The aim is to find the pressure at which ZnS (wurtzite) has a lattice parameter a of 3.5945 Å, to within 0.0090 Å. Each run uses PBEsol in Quantum ESPRESSO. Runs can be performed at 0, 4, 8 and 16 GPa and at no other settings.

At 0 GPa, the starting point, the result is 3.7786 Å. The value so far is too high. Since pressure usually shortens the lattice parameters, the next setting is 8 GPa. It gives 3.6720 Å. By a linear estimate from the two most recent runs, the target lies at about 13.8 GPa. At 16 GPa, the nearest available setting, the result is 3.5894 Å. With the target at 3.5945 Å, the result falls within the tolerance. The search therefore stops.